Which of 10 crystals of space group Imm2 has a minimum direct gap of 3.6 eV, within 0.1 eV? We calculate the minimum direct gap for one candidate at a time, using PBE+D3(BJ) in SIESTA 5.4.2.

Earlier calculations give the mean nearest-neighbour distance for each candidate. They are listed in the table below.

```
candidate,mean nearest-neighbour distance (Å)
MgZn6O7,1.9870
Ag2Bi2SO3,2.3517
AlGa2P2N,2.1754
Cd7Se6S,2.6211
Al2Ga2InSb5,2.6927
Mg2SnH2O5,1.6319
Mg2GeH2O5,1.5396
Mg2SiH2O5,1.4782
Na2Bi2SO3,2.3883
Mg7Se6S,2.5445
```

Earlier results for crystals of space group Imm2 show a trend. Those with a larger mean nearest-neighbour distance mostly have a smaller minimum direct gap. I used this to choose the next candidate.

For Mg2SiH2O5, the first candidate, we get 4.6 eV.

Since the result is too high, we look for a larger mean nearest-neighbour distance. Mg2SnH2O5 has 1.6319 Å. Its result is 2.2 eV.

The last two results give a linear estimate of about 1.5422 Å for the mean nearest-neighbour distance. Among those left, Mg2GeH2O5 is nearest, at 1.5396 Å. It gives 3.6 eV.

The value is close enough to 3.6 eV. This crystal is the answer.